**Finding the share of Cu replaced by Ag that gives GaCu6Sn (P-6m2) a chosen volume per atom**

This protocol describes a search for the share of Cu replaced by Ag at which the volume per atom of GaCu6Sn (P-6m2) equals 13.925 Å³ within 0.300 Å³. All runs use r2SCAN in the unnamed code. No settings other than 0, 33.3, 66.7, 83.3 and 100 % can be used for a run.

At 66.7 %, the first calculation gives 16.373 Å³. Too high. To learn the direction, we make a second run at 33.3 %, which yields 14.781 Å³.

A straight line through the two latest points gives about 15 %. We run the nearest available setting, 0 %, and get 13.122 Å³. Since 0 % and 33.3 % are adjacent settings and their results lie on opposite sides of the target of 13.925 Å³, the search cannot go further. Neither is close enough. Of the two, 0 % comes nearer, giving 13.122 Å³. Drawing a straight line between the two results, the target would lie at about 16 %.

Below, the runs described in this section are listed in the order in which they were done.

| share replaced (%) | volume per atom (Å³) |
|---|---|
| 66.7 | 16.373 |
| 33.3 | 14.781 |
| 0 | 13.122 |